Which biaxial strain in the (0001) plane yields the wanted band gap in GaBN2 (P3m1)

Which biaxial strain in the (0001) plane gives GaBN2 (P3m1) a band gap of 3.445 eV? A deviation of up to 0.004 eV is accepted. The band gap is calculated with LDA in FLEUR. PBEsol was used for the relaxation that preceded these calculations. Runs are possible only at -2, -1, 0, +1 and +2 %.

The first run, at +2 %, gives 3.453 eV.

The result is too high, and the first run sat at the edge of the range. So only one direction is left. Running +1 % gives 3.444 eV.

This is within the tolerance. The search ends.